Which of these 11 crystals that contain germanium has a minimum direct gap of 0.4 eV, within 0.1 eV? I calculated the minimum direct gap one candidate at a time with revPBE in SIESTA. The crystal structures were relaxed with PBE beforehand.

The candidates, with their mean atomic mass, which is known already:

| candidate | structure | mean atomic mass (u) |
|---|---|---|
| SiGeO4 | I-4 | 27 |
| SiGe4 | C2/m | 64 |
| MgGeO3 | C2/c | 29 |
| Zr2HfGeS8 | P-42m | 58 |
| Si5Ge3 | P-43m | 45 |
| GeO2 | P3_221 | 35 |
| HfGeO4 | I4_1/a | 53 |
| SiGeN2O | P2_1 | 29 |
| Li2WGeO6 | R-3 | 37 |
| Ge2CO6 | C222 | 28 |
| Si7Ge | I-42m | 34 |

Earlier results for crystals that contain germanium show that those with a higher mean atomic mass mostly have a smaller minimum direct gap. That guides which candidate to try.

1. First candidate: SiGeO4. Its minimum direct gap comes out at 4.6 eV.
2. That's too high, so next is a crystal with a higher mean atomic mass: SiGe4, at 64 u. It gives 0.4 eV.

So this crystal is the one, and no further candidates need checking.